To establish the pressure that gives Si3N4 (I-43d) an electronic permittivity of 4.59 (tolerance 0.01), a series of PBE calculations was performed with Quantum ESPRESSO. Runs are available at 0, 5, 10, 15 and 20 GPa and at no other settings.

We began at 0 GPa, which yielded 4.70. An extreme setting was used for the first run, and its value exceeded the target. The remaining candidates therefore all lay to one side of it. Moving to 10 GPa gave 4.63. From a linear estimate through the last two runs, the target should be reached at roughly 15.7 GPa. At 15 GPa, the closest accessible setting, the value was 4.61. A linear estimate based on the last two runs places the target near 20.0 GPa. We therefore calculated at 20 GPa, the closest available setting, and obtained 4.59. With this value inside the tolerance, the search was concluded.